The aim is to find the pressure at which ZrN (rock salt) attains a Poisson's ratio of 0.2714, to within 0.0007. Calculations with PET-OMAD-S in UPET 0.3.1 provide the answer. Only the settings 0, 2.5, 5 and 10 GPa enter the calculations, so the answer must come from among them.

The search starts at 0 GPa, where the result is 0.2645. With the first run at the edge of the range and its value too low, every remaining candidate lies on one side. The search turns to 2.5 GPa and obtains 0.2678. The two most recent runs define a straight line that meets the target at about 5.2 GPa. The run at 5 GPa, the nearest available setting, gives 0.2718. This is within the tolerance of the target value, so the search ends.

For reference, the table below gives the full sequence of runs described so far.

| pressure (GPa) | Poisson's ratio |
|---|---|
| 0 | 0.2645 |
| 2.5 | 0.2678 |
| 5 | 0.2718 |